Which of 11 bismuth-doped crystals has a change in volume per atom of 0.896 %, within 0.200 %? We calculate the change in volume per atom for one candidate at a time with r2SCAN in the unnamed plane-wave code.

Earlier calculations give the distance to the site's neighbours of each candidate, as listed below.

```
candidate   crystal structure                      defect  mean distance to neighbours (Å)
SrCaTi2O6               I-42m  Bi-doped, cell of 40 atoms                            2.557
InAg2BSe4                 I-4  Bi-doped, cell of 32 atoms                            2.373
GaAs                 wurtzite  Bi-doped, cell of 48 atoms                            2.648
MgZnCd2Te4               Amm2  Bi-doped, cell of 32 atoms                            2.823
VO2                      Pnma  Bi-doped, cell of 24 atoms                            2.345
TeSe5                      P1  Bi-doped, cell of 30 atoms                            2.723
Re3SnTe4S4                R3m  Bi-doped, cell of 48 atoms                            2.906
MgCdSn2O6                  R3  Bi-doped, cell of 40 atoms                            2.226
Si3Ge2SnC2               P3m1  Bi-doped, cell of 32 atoms                            2.564
Sn3Pb3Se5S               P3m1  Bi-doped, cell of 48 atoms                            2.941
Pb3O4                    Pbam  Bi-doped, cell of 28 atoms                            2.262
```

The choice follows a trend in earlier results for bismuth-doped crystals: where the distance to the site's neighbours is larger, the change in volume per atom is mostly smaller. The first candidate is Bi-doped MgCdSn2O6, with a change in volume per atom of 1.899 %. This is too high, so the next candidate has a larger distance to the site's neighbours: Bi-doped Pb3O4, at 2.262 Å. It gives 0.990 %. This crystal is the one the search looks for, so the search ends here.